The question was at which pressure the c-axis lattice thermal conductivity at 300 K of Sr2ZnN2 (I4/mmm) reached 12.2 W/(m K), within 0.4 W/(m K). It was answered with PET-OMat-S calculations in UPET. Runs were available for 0, 5, 10 and 20 GPa, and only for these.

The run at 0 GPa came first and yielded 5.8 W/(m K). Next came 5 GPa, which gave 9.3 W/(m K). It was chosen because the first run, made at an extreme setting, had given a value that was too low, leaving settings on one side only.

Taking a straight line through the previous two runs, the target lay at about 9.1 GPa. 10 GPa was the nearest setting available and gave 12.0 W/(m K). The result lay within the tolerance of the target, so no further runs were made.